The aim was a volume per atom of 15.87 Å³ for ZrTi3Si4 (Pm), with a tolerance of 0.03 Å³, reached by varying the biaxial strain in the (001) plane. All runs were done in UPET at the PET-OMAD-S level. Runs were available for 0, +1.2, +2.4 and +3.6 %, and only for these.

A first run was made at 0 %. It gave 15.25 Å³. The value so far was too low. Because stretching a crystal usually gives it more volume, the next run used +2.4 %, which gave 15.68 Å³.

Taking a straight line through the previous two runs, the target lay at about +3.5 %. +3.6 % was the nearest setting available and gave 15.89 Å³. The search ended here, since the result was within the tolerance.